Calculations with r2SCAN in the unnamed plane-wave code were used to determine the pressure at which PbTe (zinc blende) attains a density of 6.62 g/cm³, within 0.20 g/cm³. Only the settings -2, 0, 1.8, 4.2, 9, 18 and 60 GPa are accessible in the present set of runs.

The first run, at 0 GPa, gives 5.75 g/cm³. At this stage the result was too low. It is known that pressure raises the density, so 4.2 GPa was chosen next, giving 6.50 g/cm³. The result agrees with the target of 6.62 g/cm³ within the tolerance, so the search stopped here.